### PbTe (rock salt): adjusting the pressure to reach a given lattice parameter a

Our question concerns PbTe (rock salt): what pressure brings its lattice parameter a to 6.377 Å, give or take 0.004 Å? To find out, we run PBEsol calculations in VASP. Keep in mind that runs are available only at 0, 0.5, 1, 1.5 and 2 GPa, so the answer has to be one of these values.

As a starting point we take 0 GPa, and the result is 6.443 Å. Our current result is too high, and we know that pressure usually shortens the lattice parameters. This tells us which side of the range to search, and the next run, with 1 GPa, gives 6.397 Å.

If we draw a straight line through the two most recent results, it meets the target near 1.43 GPa. We therefore run at 1.5 GPa, the closest setting we can use, and get 6.376 Å. This meets the target of 6.377 Å within the tolerance, and the search is complete.

The following table gathers the runs just described, keeping the order in which they were done.

```
pressure (GPa)	a (Å)
0	6.443
1	6.397
1.5	6.376
```